Strain along [010] under uniaxial stress required for a target band gap in ZrTiO4 (P2_1)

For ZrTiO4 (P2_1), the strain along [010] under uniaxial stress that gives a band gap of 2.612 eV within 0.010 eV is determined with LDA, using Quantum ESPRESSO. The available settings are limited to -3, -1.5, 0, +1.5 and +3 %.

The first run, at 0 %, gives 2.574 eV. This is too low, and one run does not show which way to go, so a second run is made at -3 %. It gives 2.634 eV.

By linear estimate, the target should be reached at about -1.9 %. The next run is therefore made at -1.5 %, which gives 2.584 eV. The search ends without a setting being found. The results for -3 % and -1.5 %, which are neighbours among the available settings, enclose 2.612 eV, yet both lie outside the tolerance. -3 % comes closest, at 2.634 eV. By linear interpolation, 2.612 eV would be reached at about -2.3 %.